# Which value of the shear strain between [001] and [010] brings ZrPtSe4 (P2/m) to the wanted band gap

The question was what shear strain between [001] and [010] brings the band gap of ZrPtSe4 (P2/m) to 0.272 eV, give or take 0.005 eV. I searched for the answer with r2SCAN+rVV10 in the unnamed plane-wave code. The settings available to me are 0, +1.12, +2.25 and +3.38 %, and nothing in between.

I began with +3.38 %, which gave 0.229 eV. The value from my first run was too low, and that run had used the last setting available in that direction. That left one side only, so I tried +1.12 % and got 0.310 eV. A straight line through the last two runs reaches the target at about +2.2 %. The nearest setting I could use was +2.25 %, and it gave 0.275 eV. Close enough to the target, so I stopped here.